Which of 15 crystals with the zinc-blende structure has a band gap of 0.55 eV, within 0.10 eV? The band gap is calculated for one candidate at a time, with LDA in Quantum ESPRESSO. Structural relaxation was done beforehand, with PBE.

For every candidate, the mean atomic mass is known in advance and given below.

| candidate | mean atomic mass (u) |
|---|---|
| CdTe | 120.0 |
| TiGe | 60.2 |
| BP | 20.9 |
| InN | 64.4 |
| TiAs | 61.4 |
| BAs | 42.9 |
| NiSi | 43.4 |
| AlN | 20.5 |
| BN | 12.4 |
| InSb | 118.3 |
| AlP | 29.0 |
| SiC | 20.0 |
| GaN | 41.9 |
| GePb | 139.9 |
| SiGe | 50.4 |

For crystals with the zinc-blende structure, earlier results suggest that the mean atomic mass and the band gap tend to move in opposite directions. Candidates with a higher mean atomic mass are therefore expected to have a smaller band gap.

The search begins with AlP. Its band gap is 1.50 eV. Since the value is too high, we turn to TiGe, with a higher mean atomic mass of 60.2 u. The result is 0.20 eV. A linear estimate from the last two results places the target near a mean atomic mass of 51.8 u. The closest remaining candidate is SiGe (50.4 u), which yields 0.52 eV. With this result, the search has found its crystal after three runs.